# The share of Pb replaced by Sn required for a target volume per atom of PbTe (rock salt)

Which share of Pb replaced by Sn gives PbTe (rock salt) a volume per atom of 31.2 Å³, within 0.1 Å³? Runs with SG4 in VASP settle the question. Calculations are available only at the following settings: 0, 25, 50, 75 and 100 %.

The run at 100 % comes first and gives 30.5 Å³. Because the first setting lay at the limit of the range and the value came out too low, only one side is left to search. The run at 75 % gives 31.2 Å³. The value falls inside the tolerance around the target, 31.2 Å³, and the search ends.